# Finding the pressure that gives Na2MgC2O6 (R-3) a chosen band gap

Calculations with HSE06+D3(BJ)-ATM, run in the unnamed plane-wave code, can tell us at which pressure the band gap of Na2MgC2O6 (R-3) comes to 6.539 eV, within a tolerance of 0.009 eV. The crystal structures used here had been relaxed beforehand with a different method, PBE. Only the following settings can be computed: 0, 2.5, 5 and 7.5 GPa.

We begin at 0 GPa, which gives 6.452 eV.

The first run already used a setting at one end of the available range, and its result came out too low. That leaves only settings on one side to try, so the next run uses 5 GPa. It gives 6.559 eV.

Since the runs at 0 GPa and 5 GPa bracket the target, we try 2.5 GPa, which lies between them, and get 6.514 eV.

The search ends without a match. Between 2.5 GPa and 5 GPa, which sit next to each other among the available settings, the result passes through 6.539 eV, but neither run lands close enough. Of the two, 5 GPa comes nearest, at 6.559 eV. Interpolating in a straight line suggests the target would be reached at about 3.9 GPa.